### Status of the search among crystals that contain indium for a wanted minimum direct gap

I have 10 crystals that contain indium to choose from, and I want one with a minimum direct gap of 0.79 eV within 0.05 eV. I compute the minimum direct gap for one candidate at a time, with LAK in VASP. All structures were relaxed beforehand with r2SCAN, and I kept them fixed for the calculations reported here. Here is the mean atomic mass of every candidate, known in advance.

| candidate | structure | mean atomic mass (u) |
|---|---|---|
| In6BSb7 | R3 | 110.9 |
| GaInAsP | Cm | 72.6 |
| AlIn7AsP7 | Pm | 70.2 |
| GaInAs2 | Pmn2_1 | 83.6 |
| Al5InSb6 | P3m1 | 81.7 |
| GaInP2 | Pmn2_1 | 61.6 |
| NbInCS | R3m | 62.9 |
| GaInCu2O4 | C2/m | 47.0 |
| TaInO4 | P2/c | 60.0 |
| GaInN2 | Pmn2_1 | 53.1 |

I used a trend from earlier results for crystals that contain indium. Those with a higher mean atomic mass mostly have a smaller minimum direct gap. The first calculation, for GaInAsP, gives 0.97 eV. The value is above the target. I therefore chose Al5InSb6, with its higher mean atomic mass of 81.7 u, and got 1.10 eV. Against the rule of thumb, Al5InSb6 took the result further from the target. The mean atomic mass is clearly not the only factor, and the search goes on. Since the result is too high, I moved to GaInAs2, whose mean atomic mass is higher at 83.6 u. The result is 0.80 eV. With this result, I have found the crystal I was looking for, after three runs.